The aim was to identify, among 11 crystals that contain nitrogen, a crystal whose bulk modulus is 127 GPa to within 8 GPa, with each candidate calculated in turn by PBEsol in VASP 6.6.1.

From earlier calculations, the formation energy is available for all candidates. These values are listed below.

```
candidate,structure,formation energy (eV/atom)
TiMoN2,Pmm2,-1.29
ScTi2N,P6_3/mmc,-0.99
Ti3N2,R-3m,-1.67
Hf3TiN4,P4/mmm,-1.95
LiZnN,half-Heusler,-0.36
Hf3TiN4,Pm-3m,-1.96
MgPbN2,R-3m,0.11
Y2C3N6,C2/m,-0.88
AlGa2As2N,I-4m2,-0.19
Li5HfAs2N,P4/mmm,-0.80
Ga2PN,P-4m2,-0.28
```

The choice among the candidates is guided by earlier results for crystals that contain nitrogen, in which a higher formation energy mostly came with a lower bulk modulus.

A first calculation for Ti3N2 gives 214 GPa. As the result is too high, ScTi2N was taken next because of its higher formation energy, -0.99 eV/atom, and it gives 122 GPa. With this result, the search has found the crystal it was looking for, after two runs.